### Locating a target effective hole mass among crystals of space group R3m that contain sulfur

An effective hole mass of 0.45 mₑ, to within 0.02 mₑ, is the aim of a search among 11 crystals of space group R3m that contain sulfur. Candidates are calculated one at a time with PBE+D3(BJ) in VASP. The candidates are listed below together with their band gap, taken from earlier calculations.

<table>
<tr><th>candidate</th><th>band gap (eV)</th></tr>
<tr><td>Sb3AsTe5S</td><td>0.3</td></tr>
<tr><td>Al4Se3S</td><td>1.2</td></tr>
<tr><td>Bi2Sb2Se3S3</td><td>0.3</td></tr>
<tr><td>W2SeS3</td><td>0.9</td></tr>
<tr><td>SbAsTe2S</td><td>0.3</td></tr>
<tr><td>WMoS4</td><td>0.8</td></tr>
<tr><td>Ga4Se3S</td><td>0.9</td></tr>
<tr><td>BiSbSe2S</td><td>0.4</td></tr>
<tr><td>Ga2In2Se3S</td><td>0.4</td></tr>
<tr><td>MoS2</td><td>0.8</td></tr>
<tr><td>BiSbTeSeS</td><td>0.7</td></tr>
</table>

Among crystals of space group R3m that contain sulfur, a larger effective hole mass is mostly seen where the band gap is larger, according to earlier results. This guides the selection.

As the first candidate, Ga4Se3S is calculated, and its effective hole mass comes out as 0.26 mₑ.

The result falls short of the target, and a candidate with a larger band gap is therefore chosen, namely Al4Se3S (1.2 eV). It yields 0.46 mₑ.

With this result, the search is concluded. This crystal meets the target.